The question here is which biaxial strain in the (010) plane brings the density of Ga4AgAu (Pmn2_1) to 9.188 g/cm³, within 0.010 g/cm³. We answer it with PBEsol calculations in GPAW. The choice is limited to the settings that can actually be calculated, namely -0.8, 0, +0.8 and +1.6 %.

We start at +1.6 % and get 9.044 g/cm³.

With the current value too low, we can use a simple physical fact. Stretching a crystal usually lowers its density. Following this, the search moves to 0 % and obtains 9.190 g/cm³.

This meets the target of 9.188 g/cm³ within the tolerance, so no further runs are needed. In all, the search took two runs.